### Solving for biaxial strain in the (001) plane at a prescribed strain normal to the plane of LaMgNi4 (F-43m)

Target: a strain normal to the plane of -3.38 % within 0.30 % for LaMgNi4 (F-43m). Variable: biaxial strain in the (001) plane. Calculations: PBEsol, VASP. Restriction: the setting is limited to -3, -1.5, +1.5 and +3 %.

Starting at -1.5 %: 1.75 %.
It is known that a crystal that is stretched in a plane usually gets thinner across it. With the value too high, the search moves to +3 %, which gives -3.32 %.
That meets the target of -3.38 % within the tolerance, so no further run is needed.